Among 9 crystals of three elements, we look for one with a minimum direct gap of 5.44 eV, to within 0.09 eV. Candidates are calculated one after another with r2SCAN+D3(BJ) in VASP. Previous calculations supply the mean nearest-neighbour distance for all candidates. They are collected in the following table.

| candidate | structure | mean nearest-neighbour distance (Å) |
|---|---|---|
| AsPO4 | Pnma | 1.576 |
| ZrHfS4 | P3m1 | 2.549 |
| W4Se7S | P3m1 | 2.510 |
| Al3InN4 | P-43m | 1.932 |
| B2PN | Amm2 | 1.578 |
| HfPtSe4 | P2/m | 2.564 |
| AlB2N3 | P-3m1 | 1.586 |
| In2TeSe | P6_3mc | 2.742 |
| ZrSeS | R3m | 2.623 |

The choice of candidate rests on a trend from earlier results for crystals of three elements. Those with a larger mean nearest-neighbour distance mostly show a smaller minimum direct gap.

Starting with ZrSeS, the minimum direct gap comes out as 1.18 eV.

The value falls short of the target. A crystal with a smaller mean nearest-neighbour distance is next, AsPO4 with 1.576 Å, and it gives 5.49 eV.

Its value matches the target of 5.44 eV within the tolerance, so this is the crystal we were looking for.